For SnS2 (Fd-3m), the goal is a band gap of 1.04 eV within 0.01 eV, and the shear strain between [001] and [110] that gives it is sought through PBEsol calculations in the unnamed plane-wave code. Runs are possible at 0, +1.8, +3.6 and +5.4 % only, so the answer has to be one of these settings.

The first run, at 0 %, gives 1.06 eV.

With the first setting already at the limit of the range and its result too high, every remaining candidate lies on one side. Next in line is +1.8 %, with a result of 1.01 eV.

Since the target of 1.04 eV falls between the results for 0 % and +1.8 %, and no setting lies between these two, no run can meet the tolerance. Setting 0 % gives the closest value, 1.06 eV. Interpolating linearly, the target would be reached at about +0.7 %.